### Transverse speed of sound across crystals of space group Cm: finding a suitable candidate

Using MACE-MPA-0 in MACE, we calculate the transverse speed of sound of 10 crystals of space group Cm one by one until we find a value within 0.06 km/s of 1.39 km/s. The table below gives the known mean atomic mass of each candidate.

| candidate | mean atomic mass (u) |
|---|---|
| Cd2Hg3Te3Se2 | 137 |
| Sc2TiSnO7 | 33 |
| GaSn11 | 115 |
| Ta3Nb2VN3 | 91 |
| NiPd7B4 | 71 |
| ZrTa3Nb2N3 | 96 |
| Zn4Cd2Se3S3 | 68 |
| AlGa2BAs4 | 60 |
| SnPbBiSbCl2O4 | 79 |
| Al2BSb2As | 64 |

Earlier results for crystals of space group Cm show that those with a higher mean atomic mass mostly have a lower transverse speed of sound. We use this to guide the choice of the next candidate. Run 1: SnPbBiSbCl2O4, giving 1.59 km/s. That is above the target, so the next candidate should have a higher mean atomic mass: Ta3Nb2VN3, whose mean atomic mass is 91 u. It gives 2.98 km/s. Ta3Nb2VN3 went the wrong way, contrary to the rule of thumb. Clearly the mean atomic mass does not decide everything here, and we carry on. To bring the value down toward the target, we try a higher mean atomic mass. Cd2Hg3Te3Se2, at 137 u, gives 1.43 km/s. This crystal meets the target of 1.39 km/s within the tolerance, so it is the one we were looking for, found after three runs.